The aim here is to identify, among 12 crystals of space group Pm, a crystal whose shear modulus equals 25.93 GPa within 4.00 GPa. Candidates are calculated one after another with PET-OMat-S in UPET 0.3.1. The table below lists the volume per atom of each candidate, taken from earlier calculations.

```
candidate,volume per atom (Å³)
In2AsP,28.02
NiPtIr2Ge4,15.67
Nb2FeCoS2,15.11
Zr2HfNbSi4,16.99
CoPt7Si8,14.85
TaNb2W5C6,11.81
Pd3Pt3Si2Ge,15.00
Zr2Hf2Nb2C3N3,11.95
Ga6Sb3As2P,26.34
Al4SbAs2N,20.77
Co2Ag3PdSn2,16.79
NiPd2IrSi4,14.24
```

Earlier results for crystals of space group Pm show that those with a larger volume per atom mostly have a lower shear modulus, and this guides the choice of candidates. The first calculation, for CoPt7Si8, gives a shear modulus of 62.37 GPa. The result lies above the target. A candidate with a larger volume per atom is therefore selected, namely Al4SbAs2N, at 20.77 Å³, and its calculation yields 37.23 GPa. This result is too high, so a crystal with a larger volume per atom is taken next: Ga6Sb3As2P, with a volume per atom of 26.34 Å³. It gives 32.56 GPa. Being too high, this value points to a crystal with a larger volume per atom. In2AsP, with 28.02 Å³, is calculated next and gives 28.41 GPa. In2AsP, at 28.41 GPa, satisfies the target of 25.93 GPa, so no further candidates need be calculated.